Among 17 crystals that contain zinc, one with a maximum zone-centre phonon frequency without LO shift of 613.0 cm⁻¹ ± 20.0 cm⁻¹ is sought. Each candidate is calculated in turn, using SevenNet-0 in SevenNet.

The table below lists the bulk modulus of every candidate, taken from earlier calculations.

```
candidate          bulk modulus (GPa)
Mg2Zn3Cd2O7 (R3m)              110.28
Zn2Hg2Te3Se (Pm)                40.30
MgZn2Cd3O6 (P3m1)              103.08
MgZn2CdO4 (R3m)                113.16
Ba4ZnCdSn2 (R-3m)               20.11
ZnSiN2 (R3m)                   177.09
Zn2AlGa3O8 (R-3m)              169.20
Zn3AlAg3Sn (Pm)                 65.81
Mg3ZnSe4 (Cmmm)                 67.83
CaZnCd2O4 (Pm)                  87.79
ZnCd2O3 (P-6m2)                112.73
Sc3Zn2AlO8 (R-3m)              150.99
ScZn3InO6 (R3m)                138.10
MgZnHg2Te4 (Pmm2)               36.88
ZnS (zinc blende)               71.47
Mg3Zn2CdS6 (Pm)                 57.93
CaZn2CdO4 (Pm)                  81.47
```

The choice relies on earlier results for crystals that contain zinc: where the bulk modulus is higher, the maximum zone-centre phonon frequency without LO shift is mostly higher. Candidate 1, Zn2Hg2Te3Se: maximum zone-centre phonon frequency without LO shift 161.6 cm⁻¹. The value is too low. ScZn3InO6, with a higher bulk modulus of 138.10 GPa, comes next and gives 626.7 cm⁻¹. With a target of 613.0 cm⁻¹, this crystal meets the criterion, and no further crystals are needed.